For VC (rock salt), the strain normal to the plane should come to -0.648 %, within 0.100 %. Calculations with PET-OMat-S in UPET determine the biaxial strain in the (001) plane needed. Calculations are available only at the following settings: -2, -1, +1 and +2 %.

A first calculation at +2 % yields -0.920 %. So far the result is too low. It is known that a crystal that is stretched in a plane usually gets thinner across it. The search therefore continues with +1 % and obtains -0.444 %. No available setting reaches the tolerance. The results for +1 % and +2 %, which are neighbours, lie on either side of the target of -0.648 %. Choosing the closer one gives +1 % with -0.444 %. On a straight line between them the target lies at about +1.4 %.